### Finding a crystal with the required reflectance at 589 nm among crystals of three elements

The reflectance at 589 nm is to be 16 %, within 1 %, for one of 9 crystals of three elements. Candidates are calculated singly with PBEsol, using GPAW. For reference, earlier calculations provide the band gap of every candidate:

| candidate | structure | band gap (eV) |
|---|---|---|
| CdPbP2 | P-4m2 | 0.0 |
| TiSnBr6 | Fm-3m | 1.3 |
| Al2AsN | Cm | 1.3 |
| ScCuS2 | I-42d | 1.1 |
| LaInO3 | cubic perovskite | 1.9 |
| NiIrGe2 | P2_1/c | 0.0 |
| Ca4H3F5 | P-43m | 4.7 |
| NbCo2Ag | Heusler | 0.0 |
| Cu3Au2Sn | C2 | 0.0 |

Earlier results for crystals of three elements show that those with a larger band gap mostly have a lower reflectance at 589 nm. This guides the choice.

Starting with Al2AsN, the calculated reflectance at 589 nm is 32 %.

Too high. We therefore take LaInO3, whose band gap is larger (1.9 eV), and obtain 19 %.

Too high, so Ca4H3F5 is tried next, with its larger band gap of 4.7 eV. Result: 7 %.

After three runs, the search ends without a match. The results and the guiding rule place the wanted band gap between 1.9 eV and 4.7 eV, but no remaining candidate lies within these bounds. Closest was LaInO3, with 19 %.